# Search over share of Se replaced by Te for a chosen formation energy of Sn4Se3S5 (R3m)

Goal: find the share of Se replaced by Te that brings the formation energy of Sn4Se3S5 (R3m) to -0.362 eV/atom, give or take 0.006 eV/atom. Method: PBEsol, code: the unnamed code. Runs are possible only at 0, 33.3, 66.7 and 100 %.

The first run, at 66.7 %, gives -0.325 eV/atom. Above target. To learn which way the value moves, we run at 33.3 % as well and obtain -0.359 eV/atom. That is close enough to -0.362 eV/atom to count, so the search ends after two runs.